For Mn3CuN (Pm-3m), the share of N replaced by C is to be found at which the maximum atomic spin moment equals 1.782 μB within 0.020 μB. Runs are made with PBEsol in Quantum ESPRESSO. No settings other than 0, 33.3, 66.7 and 100 % are available for runs.

The initial run is carried out at 0 % and gives 1.495 μB. The first run was made at an extreme of the available settings, and the value obtained was too low. Only the settings on one side therefore remain, and 33.3 % is taken next. It gives 1.773 μB. The result agrees with the target, 1.782 μB, to within the tolerance. The search is therefore stopped.